# Biaxial strain in the (10-10) plane needed to reach a target density in InBAsP (P3m1)

For InBAsP (P3m1), the question is which biaxial strain in the (10-10) plane gives a density of 5.130 g/cm³, within 0.010 g/cm³. Calculations with LDA, run in GPAW, are used to answer it. The data set covers the settings -1.6, -0.8, 0, +0.8 and +1.6 % and no others.

We begin at 0 %, where the calculation gives 5.187 g/cm³. Because stretching a crystal usually lowers its density, a result that is too high tells us which side to search on. The next run uses +0.8 % and gives 5.133 g/cm³. With 5.133 g/cm³ at +0.8 %, the target is met, and we stop after two runs.